Search over biaxial strain in its plane for a target minimum direct gap in ZnPbTe2 (single layer)

Calculations with PBE0@PBE in GPAW 26.7.0 were used to determine at which biaxial strain in its plane the minimum direct gap of ZnPbTe2 (single layer) comes to 2.374 eV, within 0.010 eV. The geometries were taken from an earlier relaxation with PBE. Runs are available at -0.5, 0, +0.5 and +1 % and at no other settings, which means the setting in question can only be one of these.

At 0 %, the first value obtained is 2.563 eV. This is too high, and since one run alone does not show which way to go, a second run is made at -0.5 %, giving 2.652 eV. From a straight line through the last two runs, the target should be reached at about +1.06 %. The next run is therefore made at +1 %, the nearest setting available, and gives 2.376 eV. The result is within the tolerance of the target, which concludes the search.

Each run mentioned above appears in the table that follows, listed in the sequence in which it was made.

| strain (%) | minimum direct gap (eV) |
|---|---|
| 0 | 2.563 |
| -0.5 | 2.652 |
| 1 | 2.376 |